## Which biaxial strain in the (001) plane gives CaBHO3 (P2_1/c) the desired band gap

Target: a band gap of 6.63 eV for CaBHO3 (P2_1/c), within 0.01 eV. Setting: biaxial strain in the (001) plane. Method: HSE06@PBE in GPAW. The structures come from an earlier relaxation with PBE. Calculations are available only at -2, -1, 0, +1 and +2 %.

The first run, at 0 %, gives 6.67 eV.

This is too high. One run does not show which way to go. A second run at -2 % gives 6.75 eV.

Drawing a straight line through the last two results points to about +1.0 %. At the nearest setting, +1 %, the result is 6.63 eV.

The tolerance is met, and the search ends here.